**Searching crystals that contain gallium for a target refractive index**

Which of 10 crystals that contain gallium has a refractive index of 2.609, within 0.020? We calculate the refractive index for one candidate at a time, with PBEsol in the unnamed plane-wave code.

For each candidate, the band gap comes from earlier calculations. They are listed here.

<table>
<tr><th>candidate</th><th>band gap (eV)</th></tr>
<tr><td>AlGaAg2O4 (P-3m1)</td><td>0.867</td></tr>
<tr><td>BaGa2O4 (P6_322)</td><td>3.093</td></tr>
<tr><td>GaInO3 (P6_3/mmc)</td><td>1.511</td></tr>
<tr><td>AlGa3Te2S4 (Cm)</td><td>1.962</td></tr>
<tr><td>AlGaAg2S4 (I-4)</td><td>1.372</td></tr>
<tr><td>GaN (wurtzite)</td><td>1.875</td></tr>
<tr><td>TaNbGa2O8 (Cm)</td><td>3.710</td></tr>
<tr><td>GaInTeS2 (Cc)</td><td>1.599</td></tr>
<tr><td>Ga3InC6N12 (R3)</td><td>1.913</td></tr>
<tr><td>LaLuGa2O6 (R32)</td><td>3.725</td></tr>
</table>

Earlier results for crystals that contain gallium show a pattern. Those with a larger band gap mostly have a lower refractive index. This guides the choice of the next candidate. For TaNbGa2O8, the first candidate, the refractive index is 2.104. Too low. GaN has a smaller band gap, namely 1.875 eV, so it comes next. It gives 2.429. The result is below the target. We turn to a crystal with a smaller band gap: AlGaAg2S4, at 1.372 eV. Its result is 2.604. That matches the target of 2.609. The search ends here, after three runs.